The question for GaBPN (P3m1) is this: at which biaxial strain in the (0001) plane does its phonon-limited hole mobility at 300 K in the strained plane come to 199 cm²/(V s), within 4 cm²/(V s)? Calculations with PBEsol in Quantum ESPRESSO 7.5 will tell us. The mobility also draws on other calculations: HSE06 bands from VASP, and GGA electron–phonon couplings from Quantum ESPRESSO. Here the choice is limited: a run can be performed at 0, +1.2, +2.4 and +3.6 %, and at no other setting.

The first run, at 0 %, gives 269 cm²/(V s). The first run was made at one end of the range of settings, and its value came out too high. Only settings on one side of it are left to try, so we turn next to +1.2 %, which gives 246 cm²/(V s). By a linear estimate from the last two runs, the target should lie at about +3.7 %. The run at +3.6 %, the nearest setting available, gives 198 cm²/(V s). The result therefore lies close enough to the target of 199 cm²/(V s), and we stop after three runs.